The task is to find, among 8 crystals that contain lead, one with a minimum direct gap of 3.67 eV, to within 0.08 eV. Each candidate needs its own mBJ calculation in VASP 6.6.1. Before these calculations, another method, rev-vdW-DF2, relaxed the structures. For each candidate you already know the mean atomic mass, as listed here.

```
candidate,structure,mean atomic mass (u)
TaPb2BiO6,Pmm2,90.0
Pb3SO6,P2_1/m,75.0
Pb8Se5S3,Pm,134.3
HfPbCO,P3m1,103.4
SnPbO2,P4mm,89.5
ZnPbO2,P4mm,76.1
GePbO2,Cm,78.0
CdPbO2,C2/m,87.9
```

Earlier results for crystals that contain lead show that a higher mean atomic mass mostly goes with a smaller minimum direct gap. We use this to choose the next candidate. You start with ZnPbO2, which gives 2.98 eV. Too low, so you choose Pb3SO6, whose mean atomic mass is lower at 75.0 u. The calculation gives 3.68 eV. The value is close enough to 3.67 eV, so this crystal is the answer.